For ZrTi3Si8 (Amm2), we look for the strain along [100] under uniaxial stress at which the uniaxial stress comes to -1.87 GPa within 0.40 GPa. All runs use r2SCAN and are done in the unnamed plane-wave code. Runs can be done at -1.5, -0.75, +0.75 and +1.5 %, but not at any setting in between or beyond.

At +0.75 %, the first result is 2.02 GPa.

The current result is too high. Given that more stretching needs more tensile stress, the setting -0.75 % is the sensible next step, and it yields -2.10 GPa. That meets the target of -1.87 GPa. The search is complete after two runs.